We have 12 crystals that contain tungsten and want the one whose formation energy is -2.569 eV/atom, give or take 0.100 eV/atom. Each candidate is calculated separately with PBEsol in GPAW. Earlier calculations give the following mean nearest-neighbour distances for the candidates:

| candidate | mean nearest-neighbour distance (Å) |
|---|---|
| HfWO5 (Pmm2) | 1.8840 |
| VWN (P4/nmm) | 2.0959 |
| Al3WN4 (P-6m2) | 2.0562 |
| TaWMoP3 (Amm2) | 2.4617 |
| TiWSi4 (Amm2) | 2.5572 |
| VW3Si8 (P2/m) | 2.5658 |
| HfTiWC3 (P3m1) | 2.1903 |
| AgW3 (Fm-3m) | 2.7451 |
| CoW (Pmma) | 2.5726 |
| WMoSi4 (P2_1/m) | 2.5909 |
| HfW2Si6 (C222) | 2.5500 |
| HfWO4 (P-42_1m) | 1.9917 |

Looking at earlier results for crystals that contain tungsten, the ones with a larger mean nearest-neighbour distance mostly show a higher formation energy, so the mean nearest-neighbour distance serves as a guide in the choice.

Starting with TiWSi4, the result is -0.316 eV/atom. To bring the value down, the next candidate needs a smaller mean nearest-neighbour distance. That is HfWO5, with 1.8840 Å, which gives -2.583 eV/atom. So this crystal is the one, found after two runs.